At which biaxial strain in the (001) plane does the maximum zone-centre phonon frequency without LO shift of ZnCd2SeS2 (I-4m2) come to 439 cm⁻¹, within 1 cm⁻¹? This is determined from Stillinger-Weber calculations carried out in LAMMPS. The available runs are restricted to -1, -0.5, 0, +0.5 and +1 %, and no intermediate settings can be computed.

The search begins at 0 %, where the value is 433 cm⁻¹. The first result lies below the target, but the direction in which to proceed cannot be inferred from one run. At -0.5 %, the value is 436 cm⁻¹. Linear estimation from the last two results places the target near -1.00 %. The closest setting available is -1 %, where the value is 439 cm⁻¹. This value meets the target of 439 cm⁻¹ within the tolerance, and no further run is needed.